At what biaxial strain in the (10-10) plane does CuCSN (P6_3mc) reach an in-plane stress of 1.375 GPa, to within 0.100 GPa? I run r2SCAN calculations in the unnamed plane-wave code to answer that. I can run the calculations at -1, -0.5, +0.5 and +1 % and at no other settings.

At −1 %, the first run comes out at −1.352 GPa. The value so far is too low. Since more stretching needs more tensile stress, I move to +0.5 %, which gives 0.671 GPa. The linear estimate from the last two runs puts the target at about +1.02 %. At +1 %, the closest setting I can use, the value is 1.326 GPa. This lies within the tolerance, so I stop the search.